Tuning the band gap of HfO2 (P2_1/c) by pressure

We want to find the pressure at which the band gap of HfO2 (P2_1/c) reaches 4.216 eV, within 0.020 eV. To answer this, we run calculations with PBEsol in Quantum ESPRESSO. Our runs are limited to the settings 0, 2.5, 5 and 7.5 GPa.

We start at 0 GPa and obtain 4.011 eV. I start at one end of the range, and the result falls short. This leaves settings on one side only. With 5 GPa, the value becomes 4.207 eV. Since the value is within the tolerance, the search ends.